Searching crystals with the wurtzite structure for a given maximum zone-centre phonon frequency without LO shift

We seek, among 9 crystals with the wurtzite structure, one with a maximum zone-centre phonon frequency without LO shift of 545.30 cm⁻¹ (tolerance 20.00 cm⁻¹). Candidates are calculated one by one with PBE+D3 in CP2K 2026.2. The table gives the known mean atomic mass of each candidate.

| candidate | mean atomic mass (u) |
|---|---|
| AlAs | 51.0 |
| HgTe | 164.1 |
| InN | 64.4 |
| CdS | 72.2 |
| CdTe | 120.0 |
| LiCl | 21.2 |
| LiF | 13.0 |
| InAs | 94.9 |
| GaSb | 95.7 |

Earlier results suggest that, for crystals with the wurtzite structure, a higher mean atomic mass usually comes with a lower maximum zone-centre phonon frequency without LO shift, so we choose accordingly. We begin with AlAs, which gives 358.05 cm⁻¹. Since the value falls short of the target, we choose a lower mean atomic mass: LiF (13.0 u), which gives 545.35 cm⁻¹. The result agrees with the target of 545.30 cm⁻¹ within the tolerance, so this is the crystal sought.